The aim is to find, among 8 crystals of space group R3m, one with a maximum zone-centre phonon frequency without LO shift of 392.28 cm⁻¹ within 10.00 cm⁻¹. Candidates are calculated one at a time with PET-MAD-S 1.6 in UPET. Values of mean nearest-neighbour distance from prior calculations are available for all candidates:

```
candidate	mean nearest-neighbour distance (Å)
Mg5SeS4	2.46
GaInSe2	2.79
ZrHf4CN4	2.27
Zn3Hg2SeS4	2.41
Zr2Hf2C3N	2.30
Si3Ge7	2.41
ZrTi2Nb2N5	2.18
Sr2ClF3	2.51
```

For crystals of space group R3m, previous results indicate that the maximum zone-centre phonon frequency without LO shift is mostly lower where the mean nearest-neighbour distance is larger. Candidates are chosen accordingly. The search begins with ZrHf4CN4. Its maximum zone-centre phonon frequency without LO shift is calculated as 596.30 cm⁻¹. The result exceeds the target, so the search turns to a larger mean nearest-neighbour distance. With Sr2ClF3, whose mean nearest-neighbour distance is 2.51 Å, the value is 335.59 cm⁻¹. A linear estimate places the target at a mean nearest-neighbour distance of about 2.46 Å. Among the remaining candidates, Mg5SeS4 is nearest with 2.46 Å, and its result is 408.48 cm⁻¹. The search ends here without a match. On the results so far and the rule guiding the search, the sought crystal should have a mean nearest-neighbour distance between 2.46 Å and 2.51 Å, but none of the untried candidates falls in that range. The nearest result was that of Mg5SeS4, at 408.48 cm⁻¹.